The task was to find which of 12 crystals that contain palladium had a net spin moment per atom of 0.587 μB, within 0.060 μB. The net spin moment per atom was calculated with PBEsol in the unnamed plane-wave code for one candidate at a time.

Before the search, the density of states near the Fermi level of each candidate was collected from earlier calculations:

| candidate | structure | DOS within 0.2 eV of the Fermi level (states/eV per atom) |
|---|---|---|
| FeNi4Pd2Pt | Pmm2 | 1.124 |
| Co8PdRu | P2/m | 1.244 |
| Ni3Pd | Cmmm | 1.625 |
| MnFe3Pd2Pt2 | Pmmm | 1.130 |
| Fe2PdPt5 | I4/mmm | 1.141 |
| Fe4CoPd5 | P4/mmm | 0.766 |
| CoPdB | Ima2 | 0.945 |
| Ni5Pd2Pt | P4/mmm | 1.589 |
| Fe5Co4Pd | P4/mmm | 0.732 |
| CoNiPd2 | Pmm2 | 1.051 |
| CoNi6Pd | P4/mmm | 1.359 |
| Mn2NiPd | P4/mmm | 0.598 |

Since earlier results for crystals that contain palladium mostly paired a higher density of states near the Fermi level with a smaller net spin moment per atom, this was used to decide which candidate to try.

For the first candidate, FeNi4Pd2Pt, the net spin moment per atom was 0.794 μB. Because the result was too high, the search turned to a higher density of states near the Fermi level. Co8PdRu, with a density of states near the Fermi level of 1.244 states/eV per atom, gave 1.351 μB. For Co8PdRu, the result went the wrong way, against the rule of thumb. The density of states near the Fermi level was therefore not the whole story, and the search continued. To bring the value down, a candidate with a higher density of states near the Fermi level was needed. The choice was Ni5Pd2Pt, at 1.589 states/eV per atom, and its result was 0.547 μB. The result was within the tolerance, so this crystal was the one looked for.